To find the pressure at which ZnHgSeS (P3m1) has a density of 6.58 g/cm³ (within 0.01 g/cm³), calculations were run with r2SCAN using VASP 6.6.1. Calculations exist at 0, 0.5, 1 and 1.5 GPa. Settings in between were not run.

Starting at 0 GPa, the calculation gives 6.42 g/cm³. The current value is too low, and pressure raises the density. The search therefore moves to 1 GPa, which gives 6.53 g/cm³. Following a straight line through the two most recent runs, the target would be met at roughly 1.45 GPa. At 1.5 GPa, the nearest setting, the result is 6.58 g/cm³. That lies close enough to the target of 6.58 g/cm³, so no further runs are needed.